Calculations with optB88-vdW in CP2K are run on 12 crystals that contain germanium, one after the other, until one has a bulk modulus of 68.91 GPa within 5.00 GPa.

The table below lists the mean nearest-neighbour distance of each candidate from earlier calculations.

\begin{tabular}{lrr}
\hline
candidate & structure & mean nearest-neighbour distance (Å) \\
\hline
ZnGeSbP & I2\_12\_12\_1 & 2.4942 \\
GeSnN2 & R-3m & 2.3435 \\
HfSiGe & Fdd2 & 2.6980 \\
GeSb2Te2S2 & R3m & 2.8614 \\
HfGeN2 & R-3m & 2.2854 \\
CdGeAs2 & I-42d & 2.5489 \\
Nb3Ge & Pm-3n & 2.6640 \\
TiPdGe & half-Heusler & 2.5893 \\
SiGe & R3 & 2.4417 \\
GeTeSe & P3m1 & 2.8525 \\
SiGe & Cm & 2.4036 \\
Ge3I4Br2 & P-3m1 & 3.0112 \\
\hline
\end{tabular}

Among crystals that contain germanium, earlier results link a larger mean nearest-neighbour distance to a lower bulk modulus in most cases. We use this to choose. First candidate: ZnGeSbP. Result: 54.10 GPa. The value is below the target, so we pick a smaller mean nearest-neighbour distance. SiGe (R3) has 2.4417 Å and gives 64.20 GPa. That is within the tolerance, so this crystal is the one sought. The search took two runs.